For ScPO4 (I4_1/amd), the task is to find the biaxial strain in the (001) plane at which the volume per atom comes to 10.610 Å³, give or take 0.010 Å³. The runs were done with PBEsol in VASP. Keep in mind that we can only run the calculations at -1, -0.5, 0, +0.5 and +1 %, so the answer has to be one of those settings.

I started at -0.5 %, which gives 10.383 Å³.

The current result is too low, and stretching a crystal usually gives it more volume. Putting those two together, the next setting to try was 0 %. It gave 10.456 Å³.

If the value changed linearly, the target would be reached near +1.05 %. So the next run is at +1 %, the nearest setting available, giving 10.606 Å³.

That is close enough to 10.610 Å³, so no further runs were needed.